The question was which of 9 crystals that contain germanium would reach a density of 6.4 g/cm³, to within 0.1 g/cm³. To answer it, the density was calculated for one candidate after another with PET-MAD-S 1.6, using UPET 0.3.1.

The known mean atomic mass of the candidates is listed in the next table.

```
candidate   structure  mean atomic mass (u)
GeSnTe2           R3m                111.63
TiSi2Ge4Sn     P222_1                 64.16
Ge9Pb             R3m                 86.09
Si3Ge5Sn2       I-4m2                 68.48
Ge4Pb7C3          R3m                126.93
Si4Ge3C          P3m1                 42.78
ZrNbSiGe         Pmm2                 71.21
Zn2GeSnAs4        I-4                 77.72
SiGeSn2          Pmm2                 84.53
```

For crystals that contain germanium, earlier results had shown that a higher mean atomic mass mostly went with a higher density. The next candidate was chosen with this in mind. First, SiGeSn2 was calculated, giving a density of 5.0 g/cm³. This was too low, so a crystal with a higher mean atomic mass was chosen next: Ge4Pb7C3, whose mean atomic mass was 126.93 u. It gave 8.0 g/cm³. From a straight line through the last two results, the target corresponded to a mean atomic mass of about 104.32 u. Among the candidates left, GeSnTe2 was nearest at 111.63 u. Its result was 6.1 g/cm³. In total, three runs were made. Judging from the results and the rule used for the search, the mean atomic mass of the wanted crystal was expected to lie between 111.63 u and 126.93 u. None of the remaining candidates had a mean atomic mass in this range, so the search ended there. The closest value had been 6.1 g/cm³, obtained for GeSnTe2.